The strain normal to the plane of ZnFeNiO4 (Imma) is to be brought to −0.8 %, within 0.1 %, by adjusting the biaxial strain in the (100) plane. Each setting is calculated with CHGNet 0.3.0 using the chgnet package. Calculations are available only at the following settings: -1, -0.5, +0.5 and +1 %.

At −1 %, the first run yields 0.9 %. As the result to date is too high, and because a crystal that is stretched in a plane usually gets thinner across it, the search moves to −0.5 %. This gives 0.4 %. A linear estimate from the last two runs puts the target at about +0.70 %. The closest setting available is +0.5 %, and it gives −0.4 %. The last two runs, joined by a straight line, point to about +1.00 %. The nearest setting that can be used is +1 %, giving −0.8 %. This is within the tolerance, and the search ends after four runs.